## Finding a chosen product of resistivity and mean free path among crystals that contain nickel

Among 12 crystals that contain nickel, one is wanted with a product of resistivity and mean free path of 5.56 ×10⁻¹⁶ Ω m², give or take 0.60 ×10⁻¹⁶ Ω m². The product of resistivity and mean free path comes from PBEsol calculations in VASP, run for one candidate at a time. Here are the candidates together with their volume per atom, as found in earlier calculations.

```
candidate           volume per atom (Å³)
FeNi2Pt (Pmmm)                    11.944
Al3NiRhRu (P4mm)                  12.717
NiRuGe (P4/nmm)                   12.844
Ni2Pd (I4/mmm)                    11.885
Fe2CoNi (P-6m2)                   10.572
Ni2PdPt (I-4m2)                   12.732
NiMo (WC type)                    12.987
InNi2Au (P4/mmm)                  14.151
Ni3Pd (Cu3Au type)                11.523
AlCoNiPt (Pmmm)                   12.209
Al3CoNiRh (P3m1)                  12.150
HfNiSi4 (R-3m)                    15.240
```

Among crystals that contain nickel, a larger volume per atom has mostly gone with a larger product of resistivity and mean free path in earlier results. That is a useful guide for picking the next candidate. The search starts with Al3NiRhRu, which gives 16.30 ×10⁻¹⁶ Ω m². That is too high, so the next candidate has a smaller volume per atom: Fe2CoNi, with 10.572 Å³. It gives 5.77 ×10⁻¹⁶ Ω m². The result falls within the tolerance, so this crystal is the answer and no more candidates need checking.